The aim was to find the biaxial strain in its plane at which the film height of VMoTeS3 (single layer) reached 3.397 Å, within 0.006 Å. This was answered with PET-OMat-S calculations in UPET. The set of settings was fixed in advance at -2.4, -1.2, 0, +1.2 and +2.4 %, so runs could be made at these values only.

The run at 0 % came first and gave 3.454 Å. The result exceeded the target, but a single run gave no direction. A second run at -1.2 % gave 3.486 Å.

A linear estimate from the last two runs put the target at about +2.1 %. The run was made at +2.4 %, the nearest available, and gave 3.395 Å. That met the target of 3.397 Å within the tolerance, so the search stopped.